Among 11 crystals that contain indium, we seek one with a shear modulus of 20 GPa to within 1 GPa, calculating the shear modulus with MACE-MPA-0 in MACE for one candidate at a time. The mean nearest-neighbour distance of each candidate, known from earlier calculations, is listed below.

```
candidate	mean nearest-neighbour distance (Å)
In5As4P (I-4m2)	2.655
InAgSe2 (P3m1)	2.617
InNiSn2 (P-6m2)	2.709
AlInCu2O4 (R-3m)	1.918
Ga3In2As5 (Imm2)	2.532
GaIn2Sb3 (Pm)	2.764
Al4Ga2InAs6P (Cm)	2.462
AlGa3InSb5 (Imm2)	2.705
Al2In4PN5 (P3m1)	2.079
GaIn2P3 (C222_1)	2.469
CrIn2O4 (spinel)	2.143
```

Previous results for crystals that contain indium reveal an inverse correlation: those with a larger mean nearest-neighbour distance mostly exhibit a lower shear modulus. This informs the order of evaluation.

The initial calculation, for Al4Ga2InAs6P, returns a shear modulus of 33 GPa.

The result is above the target, so GaIn2Sb3, with a larger mean nearest-neighbour distance of 2.764 Å, is calculated next and gives 20 GPa.

As this matches the target within the tolerance, the crystal sought has been found and the search terminates.